Search among crystals that contain barium for a set bulk modulus

Using SevenNet with SevenNet-0+D3(BJ), we calculate the bulk modulus of 12 crystals that contain barium one by one until one comes to 159.58 GPa, within 5.00 GPa.

Earlier calculations give the volume per atom of each candidate:

```
candidate                  volume per atom (Å³)
Ba2TiPbO6 (Fm-3m)                         14.34
BaZrI2O2 (P4mm)                           24.00
BaSrTiSnO6 (Pmmm)                         13.23
BaHfSO2 (P4/mmm)                          17.90
Ba2Hf2S3O3 (Fmmm)                         19.33
BaCaW2S8 (I-4)                            25.54
Ba2NbAlO6 (Fm-3m)                         12.91
BaLiGaF6 (P-31c)                          14.92
Ba2TiPbO6 (P4/mmm)                        14.43
BaHfS3 (cubic perovskite)                 24.48
Ba4Hf2TiPbO12 (I4/mmm)                    14.47
BaSrZrTiO6 (F-43m)                        13.59
```

Candidates are chosen using a trend seen in earlier results for crystals that contain barium. Those with a larger volume per atom mostly show a lower bulk modulus.

The first result, for Ba4Hf2TiPbO12, is 146.00 GPa. Too low. The next choice is BaSrTiSnO6, whose volume per atom of 13.23 Å³ is smaller, and its result is 155.72 GPa. That meets the target of 159.58 GPa within the tolerance. The search ends here, after two runs.